For GaP (wurtzite), the strain along [11-20] under uniaxial stress that gives a band gap of 1.13 eV, within 0.01 eV, is sought with PBEsol calculations in VASP. Runs can be made at 0, +0.8, +1.6 and +2.4 % and at no other settings.

A first calculation at 0 % yields 1.30 eV. The first run used the extreme setting and gave a value that is too high, so only settings on one side remain. The next is +1.6 %, which gives 1.13 eV. This is within tolerance of the target, 1.13 eV, and the search ends after two runs.